Locating a required minimum direct gap among crystals that contain germanium

Problem: 14 crystals that contain germanium are candidates for a minimum direct gap of 0.790 eV, within 0.060 eV. We calculate them one by one with r2SCAN+D3(BJ) in GPAW.

From earlier calculations, the candidates have the following values of mean nearest-neighbour distance.

| candidate | structure | mean nearest-neighbour distance (Å) |
|---|---|---|
| GeAs | C2/m | 2.448 |
| GeSnSe3S | P3m1 | 2.590 |
| GeSn3Se8 | P-3m1 | 2.636 |
| GePBr | P6_3mc | 2.517 |
| GeSbTe3 | R-3 | 2.652 |
| GeBiTe3 | R-3 | 2.667 |
| GeBr4 | P-43m | 2.284 |
| GeSnSe4 | P-3m1 | 2.634 |
| GeAsSe | Pnna | 2.391 |
| KGeI3 | cubic perovskite | 3.176 |
| GeI4 | P-43m | 2.520 |
| GeS2 | CdI2 type | 2.400 |
| GePbBr6 | P312 | 2.564 |
| CsGeI2Br | P4/mmm | 3.100 |

Earlier results for crystals that contain germanium show mean nearest-neighbour distance and minimum direct gap mostly moving in opposite directions: a larger mean nearest-neighbour distance, a smaller minimum direct gap. The next candidate is chosen accordingly. First, GePbBr6. Its minimum direct gap comes out as 1.522 eV. Too high, so the next pick has a larger mean nearest-neighbour distance: GeBiTe3, 2.667 Å, giving 0.632 eV. A straight line through the last two results puts the target at a mean nearest-neighbour distance of about 2.649 Å. Of the crystals left, GeSbTe3 comes nearest (2.652 Å), and it gives 0.376 eV. Against the rule of thumb, GeSbTe3 lands further from the target. Clearly mean nearest-neighbour distance alone does not decide, and we continue. Since the value is too low, GeSnSe3S follows, its mean nearest-neighbour distance being smaller at 2.590 Å. It yields 0.793 eV. Its value matches 0.790 eV within the tolerance, so this is the crystal looked for.